## A target maximum zone-centre phonon frequency without LO shift among crystals of space group P-6m2

The question is which of 10 crystals of space group P-6m2 reaches a maximum zone-centre phonon frequency without LO shift of 326.4 cm⁻¹, to within 20.0 cm⁻¹. Each candidate is calculated in turn using PBE in CP2K 2026.2. Earlier calculations provide the mean nearest-neighbour distance of each candidate, as listed below.

| candidate | mean nearest-neighbour distance (Å) |
|---|---|
| HfTiN2 | 2.1879 |
| NbMoN2 | 2.2028 |
| Y2Te2Se | 2.9543 |
| AlGaIn2O6 | 1.9889 |
| Pd2TeSe | 2.7582 |
| AlGaIn2Se6 | 2.6104 |
| Ni2SeS | 2.4314 |
| ZnSiN2 | 1.9355 |
| AlGaIn2S6 | 2.4616 |
| Ca2SeS | 2.8561 |

Among crystals of space group P-6m2, a larger mean nearest-neighbour distance has mostly come with a lower maximum zone-centre phonon frequency without LO shift in earlier results. The search used this to decide which candidate to try. Y2Te2Se is calculated first, with a result of 246.5 cm⁻¹. Too low, so a crystal with a smaller mean nearest-neighbour distance is tried: Ca2SeS, at 2.8561 Å, which gives 222.9 cm⁻¹. The result for Ca2SeS moved away from the target, against the rule of thumb, so the mean nearest-neighbour distance is not all that counts. The search continues. Since the value is too low, the next candidate is AlGaIn2Se6, with a smaller mean nearest-neighbour distance of 2.6104 Å. Its result is 330.2 cm⁻¹. This crystal meets the target within the tolerance, which ended the search after three runs.